Target: volume per atom of Cs3Bi7Se12 (Cm) equal to 32.519 Å³ ± 0.020 Å³, varying the strain along [100] under uniaxial stress. Method: PBEsol, run in VASP. The set of permitted settings is restricted to -1, 0, +1 and +2 %.

The first run, at −1 %, gives 32.363 Å³. The current result is too low, and stretching a crystal usually gives it more volume. The search therefore moves to +1 %. Result: 32.658 Å³. The linear estimate based on the last two runs is +0.1 %. At 0 %, the nearest setting available, the result is 32.510 Å³. The deviation from 32.519 Å³ is within the tolerance. The search is complete after three runs.